Matching a set minimum direct gap within a group of crystals of four elements

Goal: a minimum direct gap of 6.2 eV ± 0.1 eV among 12 crystals of four elements. Candidates are calculated one by one (HSE06, Quantum ESPRESSO). Each structure was first relaxed with PBEsol.

Candidates with their known mean atomic mass:

```
candidate  structure  mean atomic mass (u)
CaCdB4H16       Cmm2                  9.63
K2CaC2O6        R-3m                 21.66
LuMgScO4        I4mm                 44.03
BaSrTi2O6       Imm2                 41.67
Li2CdSiS4      I-42m                 35.33
LuScSi2O7         C2                 35.28
Ba2ZnWO6       Fm-3m                 61.99
KPCO             R3m                 24.52
RbKTiCl6       F-43m                 42.79
Ba2HfTiO6     P4/mmm                 59.70
Sr2HfTiO6     P4/mmm                 49.76
Ba2CaWO6       Fm-3m                 59.46
```

For crystals of four elements, earlier results link a higher mean atomic mass mostly to a smaller minimum direct gap. The next candidate is picked accordingly.

Start with RbKTiCl6: 3.5 eV.

Too low, hence CaCdB4H16, with mean atomic mass 9.63 u, which is lower. It gives 6.2 eV.

This is the crystal sought. The search took two runs.